The biaxial strain in the (100) plane required for a target mean nearest-neighbour distance in Y2Si2O7 (C2/m)

A series of r2SCAN calculations with VASP was used to identify the biaxial strain in the (100) plane at which the mean nearest-neighbour distance of Y2Si2O7 (C2/m) comes to 1.7299 Å, within 0.0006 Å. Calculations are available only at the following settings: -3, -2, -1 and 0 %.

The search started at 0 % with a result of 1.7414 Å. It is known that stretching a crystal usually moves its atoms apart. As the value so far was too high, the search moved to -1 %, where the result was 1.7373 Å. From a linear estimate based on the last two runs, the target should be reached near -2.8 %. The run at -3 %, the nearest available setting, gives 1.7301 Å. This agrees with the target of 1.7299 Å within the tolerance, and the search ends after three runs.

The table below summarizes all runs described above, in chronological order.

| strain (%) | mean nearest-neighbour distance (Å) |
|---|---|
| 0 | 1.7414 |
| -1 | 1.7373 |
| -3 | 1.7301 |